The question was at which biaxial strain in the (0001) plane the electronic permittivity of WS2 (R3m) reaches 11.700, within 0.010. It was answered by calculations with PBE+D3(BJ) in the unnamed code. The answer has to be looked for among -2.25, -1.5, -0.75 and 0 %, since runs are possible at these settings only.

A value of 11.803 was obtained from the first run, at 0 %. Since the first run already used an extreme setting and its value came out too high, the search could only continue in one direction. The next run was made at -0.75 %, which gave 11.705. This lies within the tolerance, and the search was stopped after two runs.